**Searching crystals that contain hafnium for a target band gap**

Among 12 crystals that contain hafnium, one with a band gap within 0.200 eV of 2.449 eV is sought. Calculations with PW91 in GPAW are run for one candidate at a time. These calculations start from structures that had already been relaxed with PBE. The mean atomic mass is already known for every candidate and is listed below.

| candidate | structure | mean atomic mass (u) |
|---|---|---|
| HfTiSi2 | Cmmm | 70.63 |
| ZrHfO4 | P2_1/c | 55.62 |
| Hf3GeO8 | Cmmm | 61.34 |
| HfO2 | Pca2_1 | 70.16 |
| Sr2ZrHfO6 | C2/m | 54.09 |
| Ba2HfS4 | I4/mmm | 83.06 |
| Sr2Hf2Pb2Bi | Cc | 165.09 |
| Hf3WO8 | Amm2 | 70.61 |
| HfSi2N4 | Pm | 41.53 |
| HfSi4GeN8 | Pm | 33.97 |
| ScHf2TaO8 | I-4 | 59.24 |
| HfTi2Pb3O9 | P-3m1 | 69.32 |

The choice of candidates follows a pattern seen in earlier results for crystals that contain hafnium: a higher mean atomic mass mostly comes with a smaller band gap.

A first calculation for HfTiSi2 yields a band gap of 0.000 eV. Too low. The search turns to HfSi2N4, whose mean atomic mass of 41.53 u is lower, and finds 2.402 eV. With this result, the search has found its crystal.